### Finding a crystal with a chosen minimum direct gap among crystals of three elements

We calculate the minimum direct gap of 11 crystals of three elements one by one with PBE in GPAW until one reaches 2.652 eV within 0.100 eV. For each candidate, the formation energy is already known from earlier calculations:

\begin{tabular}{lrr}
\hline
candidate & structure & formation energy (eV/atom) \\
\hline
Zn2PCl & P-4m2 & -0.193 \\
Sc3TaO7 & Cmmm & -3.145 \\
NaLiSe2 & P6\_3/mmc & -0.844 \\
Pb4TeS3 & C2/m & -0.487 \\
K2MgI4 & I4/mmm & -1.376 \\
Si5GeC6 & P31m & -0.136 \\
CaBeS4 & P2\_1/c & -0.784 \\
ZnCdAs4 & F222 & -0.089 \\
Si6GeSn & R3m & 0.077 \\
ZrTiO4 & P2\_1 & -3.184 \\
NbInC2 & P6\_3mc & 0.486 \\
\hline
\end{tabular}

For crystals of three elements, earlier results link a higher formation energy to a mostly smaller minimum direct gap, and the search relies on this link. For the first candidate, NaLiSe2, the calculation yields 0.197 eV. Since the result is too low, the next candidate has a lower formation energy. We choose Sc3TaO7 (-3.145 eV/atom) and obtain 2.717 eV. This crystal meets the target of 2.652 eV, and the search stops.